# Share of Ni replaced by Pd needed for a given shear modulus in ScNiSb (half-Heusler)

Which share of Ni replaced by Pd gives ScNiSb (half-Heusler) a shear modulus of 54 GPa, within 1 GPa? Runs with PET-OMAD-S in UPET 0.3.1 settle it. The search is limited to 0, 25, 50, 75 and 100 %, as runs at other settings are not possible.

A run at 100 % yields 44 GPa. Starting at the extreme setting left a value that is too low. Every remaining setting lies on one side. The next run uses 75 % and gives 49 GPa. The last two results, joined by a straight line, hit the target at about 50 %. A run at 50 %, the nearest setting, gives 54 GPa. That result is close enough to 54 GPa. The search stops after three runs.